Problem: at which share of In replaced by Al does the volume per atom of In3P2N (Pm) reach 16.40 Å³, within 0.30 Å³? I answer this with PBEsol calculations in Quantum ESPRESSO 7.5. For the calculations, I am limited to 0, 33.3, 66.7, 83.3 and 100 %.

A first run at 83.3 % yields 17.45 Å³.

The value is above the target. To learn which direction lowers it, I run a second point at 100 % and get 16.39 Å³. With this I have met the target of 16.40 Å³ after two runs.